# Finding the biaxial strain in the (001) plane at which Ga2AsP (P-4m2) reaches a target maximum zone-centre phonon frequency without LO shift

At which biaxial strain in the (001) plane does the maximum zone-centre phonon frequency without LO shift of Ga2AsP (P-4m2) come to 349.13 cm⁻¹, within 1.00 cm⁻¹? This was determined from PBEsol calculations in VASP. Within this study, runs can be made at -2, -1, 0, +1 and +2 % and at no other setting.

Starting from 0 %, we obtain 343.67 cm⁻¹.

Being too low, the result alone does not indicate the way to go, so we tried -1 % next and obtained 348.48 cm⁻¹. The result agrees with the target of 349.13 cm⁻¹ within the tolerance, so the search stopped here.